The target is an effective electron mass of 0.850 mₑ, within 0.030 mₑ, among 13 crystals that contain tellurium. We evaluate the candidates singly with PBEsol in VASP.

Previous calculations supply the minimum direct gap for each candidate, listed here.

| candidate | structure | minimum direct gap (eV) |
|---|---|---|
| Y2BeAs2Te | P-6m2 | 1.42 |
| Y2Ge2Te5 | P-3m1 | 0.90 |
| NaSbTeSe | R3m | 1.20 |
| TeSeO6 | R-3 | 1.11 |
| Mg3HgTe2S2 | P3m1 | 0.50 |
| Na2Te3 | Cmce | 0.59 |
| Zn5Te4Se | Imm2 | 1.03 |
| Cd4TeSe2S | Pmm2 | 0.41 |
| Na2Ga2Te3Se | Fmm2 | 0.53 |
| La8Te3SO8 | P4/mmm | 1.98 |
| Sr2ZnTeO6 | C2/m | 1.68 |
| Li3NbTe3S | R3m | 1.99 |
| CdTeO4 | Pmn2_1 | 1.13 |

Earlier work on crystals that contain tellurium shows the effective electron mass mostly rising together with the minimum direct gap, so candidates with a larger minimum direct gap are expected to have a larger effective electron mass.

The search starts with Na2Te3 and yields 0.180 mₑ.

Too low. The next candidate, Y2BeAs2Te, has a larger minimum direct gap (1.42 eV) and yields 0.529 mₑ.

The value falls short, so we move to La8Te3SO8, with a larger minimum direct gap of 1.98 eV. It returns 0.836 mₑ.

That matches the target of 0.850 mₑ, and the search stops after three runs.